How to search single layers for a target electron affinity

Which of these 9 single layers has an electron affinity of 2.66 eV, to within 0.09 eV? To find out, we calculate the electron affinity for one candidate at a time, using r2SCAN+D3(BJ) in GPAW. The following table gives one value per candidate: its band gap, as found in earlier calculations.

\begin{tabular}{lr}
\hline
candidate & band gap (eV) \\
\hline
ZnPS3 & 2.72 \\
HfSnS4 & 0.72 \\
AuBr & 2.28 \\
WS3 & 1.30 \\
GeAs & 1.81 \\
HfPtS4 & 1.11 \\
Bi2TeSe2 & 1.46 \\
ZrHfTiS6 & 1.07 \\
SbAsO4 & 4.32 \\
\hline
\end{tabular}

When we choose among the candidates, a pattern from earlier results helps. In single layers, those with a larger band gap mostly have a smaller electron affinity. To begin, we calculate WS3 and obtain an electron affinity of 4.68 eV. The result is above the target. Moving to a larger band gap leads to AuBr, whose band gap is 2.28 eV. The calculation gives 3.34 eV. A straight line through the last two results puts the target at a band gap of about 2.78 eV. Of the candidates left, ZnPS3 comes nearest, with 2.72 eV, and it gives 3.61 eV. Here the rule of thumb fails: ZnPS3 takes us away from the target. The band gap is a useful guide, but not the only thing that counts. We go on to the next step. To bring the value down, a crystal with a larger band gap is needed. SbAsO4, with a band gap of 4.32 eV, gives 2.66 eV. We can stop here: this crystal meets the target of 2.66 eV.